# Which crystal to pick among films with (100) faces for a target work function

Using PBE in SIESTA 5.4.2, the work function was calculated for one candidate at a time, to find which of 12 films with (100) faces reaches 3.22 eV, within 0.05 eV.

The mean nearest-neighbour distance of each candidate is known from earlier calculations and listed below.

\begin{tabular}{lrrr}
\hline
candidate & crystal structure & film & mean nearest-neighbour distance (Å) \\
\hline
NbMo2(100) & Fmmm & 8.0 Å & 2.59 \\
NiPd2RuGe2(100) & P4/nmm & 3.6 Å & 2.50 \\
LaYNi4Si4(100) & – & 8 Å, Y at the surface & 2.41 \\
LaPd2Ge2(100) & I4/mmm & 6.6 Å & 2.65 \\
BaNi2As2(100) & I4/mmm & 8.2 Å & 2.54 \\
HfCo2Si2(100) & I4/mmm & 5.5 Å & 2.34 \\
TiCd(100) & P4/nmm & 7.2 Å & 2.80 \\
TaWMo(100) & Fmm2 & 7.9 Å & 2.63 \\
SrPd2As2(100) & I4/mmm & 8.9 Å & 2.66 \\
VO2(100) & – & 9 Å, O at the surface & 1.84 \\
NiSi(100) & Pnma & 5.1 Å & 2.29 \\
Zn3Ge(100) & I4/mmm & 8.1 Å & 2.59 \\
\hline
\end{tabular}

Within films with (100) faces, the mean nearest-neighbour distance and the work function have mostly moved in opposite directions in earlier results: a larger mean nearest-neighbour distance, a smaller work function. That helps decide where to look.

The first candidate is LaPd2Ge2(100), whose work function comes out at 3.72 eV.

The result lies above the target. We therefore moved to a larger mean nearest-neighbour distance and tried TiCd(100) (2.80 Å), which gives 3.19 eV.

That settles it. This crystal is the one looked for, after two runs in total.